### Which biaxial strain in the (001) plane gives Ba3HfTi2O9 (Pmm2) the wanted band gap

We search for the biaxial strain in the (001) plane that brings the band gap of Ba3HfTi2O9 (Pmm2) to 2.121 eV, allowing 0.004 eV, using PBE in VASP 6.6.1. We can run the calculation at -0.8, 0, +0.8 and +1.6 %, but not at any other setting.

Starting from 0 %, the calculation returns 2.152 eV. The first value is too high, and one point gives no direction. The run at +1.6 % returns 2.092 eV. A straight line through the last two runs reaches the target at about +0.83 %. The nearest available setting is +0.8 %, which gives 2.122 eV. With this, the target is met and the search is complete.